Search for a specified formation energy among crystals that contain cadmium

Calculations with rev-vdW-DF2 in VASP are used to search 12 crystals that contain cadmium for a formation energy of -0.88 eV/atom, within 0.06 eV/atom. One candidate is calculated at a time. Earlier calculations provide the mean nearest-neighbour distance for each candidate. These values are given in the following table.

| candidate | mean nearest-neighbour distance (Å) |
|---|---|
| Mg2CdSnO4 (Pm) | 2.10 |
| ZnCdSe2 (P4mm) | 2.62 |
| Cd2Si2As3Br3 (Cm) | 2.61 |
| CdNiGe2O4 (Cm) | 1.95 |
| CdSn5Se6 (Cmm2) | 2.87 |
| CdCu2SnO4 (I4mm) | 2.06 |
| Cd3GeO4 (Cm) | 2.10 |
| CdGe2SnTe5 (P3m1) | 2.95 |
| CdSnTeS (R3m) | 2.89 |
| ZnCdO2 (Pmmm) | 2.14 |
| Cd4Se3S (P4/mmm) | 2.78 |
| CdMoTeO6 (P-42_1m) | 1.88 |

Previous results for crystals that contain cadmium suggest that a larger mean nearest-neighbour distance is mostly accompanied by a higher formation energy. The next candidate is chosen on this basis.

The initial candidate is CdNiGe2O4, which gives -1.05 eV/atom.

The result lies below the target, so CdCu2SnO4 is taken next because of its larger mean nearest-neighbour distance of 2.06 Å. It gives -0.87 eV/atom.

This is the crystal that was sought, and the search ends.